Among 11 crystals of two elements, one with a volume per atom of 24.925 Å³, within 0.600 Å³, is wanted. The calculations are done with PET-OMat-S+D3(BJ) in UPET, candidate by candidate. Before the search begins, the mean atomic mass is known for every candidate. The table lists these values.

```
candidate         mean atomic mass (u)
AlTe (C2/m)                       77.3
SnH4 (Pban)                       24.5
CBr4 (C2/c)                       66.3
SiO2 (I-42d)                      20.0
YF3 (P-3m1)                       36.5
TeSe11 (C2)                       83.0
InAs (Pa-3)                       94.9
AgBr (rock salt)                  93.9
AlSe (P-6m2)                      53.0
V2O5 (Pmmn)                       26.0
NiCl2 (R-3m)                      43.2
```

The choice of candidate is guided by earlier results for crystals of two elements, in which a higher mean atomic mass mostly came with a larger volume per atom.

The search starts with AlTe, which gives 30.325 Å³. That is too high. Moving to a lower mean atomic mass, we take NiCl2, whose mean atomic mass is 43.2 u. Its result is 19.369 Å³. The linear estimate from the last two results is a mean atomic mass of about 60.5 u. The closest remaining candidate is CBr4, with 66.3 u, and it yields 29.961 Å³. From a linear estimate, a mean atomic mass of about 55.3 u should hit the target. Of the remaining crystals, AlSe is closest at 53.0 u, and its result is 24.518 Å³. This crystal is the one we were looking for, so the search ends after four runs.